The goal is a band gap of 2.577 eV for GaBP2 (R3m), within 0.050 eV. We vary the share of B replaced by Al and calculate each setting with PBE0@PBE in GPAW. All structures come from a prior relaxation with PBE. Only 0, 33.3, 66.7 and 100 % are available as settings for the runs.

The first run, at 0 %, gives 1.880 eV. We begin at the edge of the range and get a value that is too low. This leaves one direction open, so we continue with 33.3 % and obtain 2.220 eV. A straight line through the last two runs reaches the target at about 68 %. The nearest available setting is 66.7 %, which gives 2.561 eV. With this result inside the tolerance, the search is complete.